This search looks for a crystal with a surface energy of 1.87 J/m², within 0.08 J/m², among 12 films that contain tantalum. Each candidate is calculated separately with SevenNet-0 as implemented in SevenNet 0.13.0.

For each candidate, the mean nearest-neighbour distance from earlier calculations is given in the following table.

| candidate | crystal structure | film | mean nearest-neighbour distance (Å) |
|---|---|---|---|
| TaNbAsP(100) | Imm2 | 10.0 Å | 2.532 |
| Ta6Nb(11-20) | R-3 | 12.3 Å | 2.774 |
| LiTaO3(0001) | R-3 | 19.3 Å | 1.966 |
| TiTaCN(11-20) | R3m | 9.2 Å | 2.075 |
| HfTaCN(11-20) | R3m | 9.5 Å | 2.150 |
| Ta2BP(11-20) | R-3m | 6.7 Å | 2.295 |
| TaWSi4(010) | Cmmm | 8.0 Å | 2.590 |
| TaMo(100) | Cmmm | 9.6 Å | 2.702 |
| Li2TaNbO6(11-20) | R-3 | 7.8 Å | 1.946 |
| TaNbN2(11-20) | P-6m2 | 7.3 Å | 2.128 |
| Ta2O5(010) | Pmmn | 13.0 Å | 1.935 |
| TaVC2(110) | P4/mmm | 4.4 Å | 2.013 |

The selection relies on a trend seen in earlier results for films that contain tantalum: a larger mean nearest-neighbour distance mostly accompanies a higher surface energy.

The first calculation, for Ta6Nb(11-20), gives 2.52 J/m². As the result lies above the target, TaNbAsP(100) is chosen next for its smaller mean nearest-neighbour distance of 2.532 Å. It yields 1.83 J/m². This meets the target within the tolerance, and the crystal sought is thus identified.